Searching crystals that contain tungsten for a target maximum zone-centre phonon frequency without LO shift

Using MACE-MPA-0 in MACE 0.3.16, we calculate the maximum zone-centre phonon frequency without LO shift of 13 crystals that contain tungsten one by one until one reaches 632.89 cm⁻¹, within 20.00 cm⁻¹. The table below lists the mean nearest-neighbour distance of each candidate, taken from earlier calculations.

| candidate | structure | mean nearest-neighbour distance (Å) |
|---|---|---|
| ZrAg2WS6 | R3 | 2.42 |
| NbAl10W | P312 | 2.74 |
| WMo2N3 | P-3m1 | 2.17 |
| RhIrW6 | Pm-3 | 2.55 |
| VWCN | Pmm2 | 2.12 |
| MnCo2Ni2W5 | P4/mmm | 2.56 |
| Ta3W4 | C2/m | 2.78 |
| TaW2MoN4 | P-3m1 | 2.19 |
| VWC2 | P-4m2 | 1.96 |
| NaW2S4 | P2/m | 2.49 |
| WSnO4 | P4/mmm | 2.18 |
| NbW2Mo3 | C2/m | 2.74 |
| VWSi4 | F222 | 2.50 |

Within crystals that contain tungsten, the maximum zone-centre phonon frequency without LO shift has mostly been lower where the mean nearest-neighbour distance is larger, according to earlier results. This rule, limited to crystals that contain tungsten, steers the choice of candidates. We begin with VWSi4. Its maximum zone-centre phonon frequency without LO shift comes out as 412.34 cm⁻¹. Since the result lies below the target, we turn to a crystal with a smaller mean nearest-neighbour distance. This is WMo2N3, at 2.17 Å, and it gives 643.41 cm⁻¹. With this result the search is complete, and this is the crystal that was looked for.